The target is a change in volume per atom of -5.5 % for CoNi2RuSi8 (R-3m), within 0.2 %. The setting to vary is the pressure. Each run uses r2SCAN in the unnamed code. Runs are possible only at 3, 6, 9 and 12 GPa.

The first run is at 6 GPa. It gives -3.0 %. Too high, and one run gives no direction. A second run follows at 9 GPa. It gives -4.3 %.

From the last two runs, a straight line puts the target at about 11.8 GPa. The nearest setting is 12 GPa. There we get -5.6 %. This is within the tolerance. The search ends.